The task is to find the biaxial strain in the (0001) plane at which YB2 (P6/mmm) has a density of 5.154 g/cm³, within 0.020 g/cm³. For this, calculations are made with PBE in Quantum ESPRESSO 7.5. Calculations can be run only at the following settings: -2, -1, 0, +1 and +2 %.

First, the calculation is run at 0 %, giving 5.062 g/cm³. The result obtained so far is too low. This can be corrected by using the fact that stretching a crystal usually lowers its density. On that basis -2 % is chosen, giving 5.218 g/cm³. The next setting is found with a straight line through the last two runs, which meets the target at about -1.2 %. At -1 %, the nearest setting available, a value of 5.141 g/cm³ is obtained. The difference from the target, 5.154 g/cm³, is now within the tolerance, so the search can be ended.

All runs described above are listed in the table below, in the order in which they were made.

```
strain (%)	density (g/cm³)
0	5.062
-2	5.218
-1	5.141
```